# Looking among crystals that contain oxygen for a set mean nearest-neighbour distance

One at a time, 15 crystals that contain oxygen are calculated with MACE-MPA-0+D3(BJ) in MACE 0.3.16 until one has a mean nearest-neighbour distance of 1.1054 Å, within 0.0200 Å.

Each candidate's mean atomic mass is known beforehand. The values are as follows.

| candidate | mean atomic mass (u) |
|---|---|
| La2ZnSnO6 (P4/mmm) | 55.8 |
| AlH3O3 (P2_1/c) | 11.1 |
| Bi4TeSe4O (Cm) | 129.5 |
| HfO2 (P4_2/nmc) | 70.2 |
| Zn3Be2O5 (Imm2) | 29.4 |
| La2TiPbO6 (R-3) | 62.9 |
| K6TaNbO16 (C2) | 31.9 |
| RbNaCl2O8 (R3m) | 25.6 |
| YSc2AlO6 (R3) | 30.2 |
| Sr2ZrSnO6 (Amm2) | 48.1 |
| CaMg2ZnCd2O6 (Cm) | 39.6 |
| CaAs2O6 (P-31m) | 31.8 |
| ScGaO3 (P3m1) | 32.5 |
| TiSi3O8 (Immm) | 21.7 |
| Sr2LaNbO6 (Fm-3m) | 50.3 |

For crystals that contain oxygen, earlier results link a higher mean atomic mass with a larger mean nearest-neighbour distance in most cases. That trend steers the choice of candidate.

The search starts with La2ZnSnO6, whose mean nearest-neighbour distance comes out at 2.1364 Å. Above the target, so the search moves to a lower mean atomic mass. AlH3O3, with 11.1 u, gives 1.1113 Å. This is the crystal in question, and the search ends.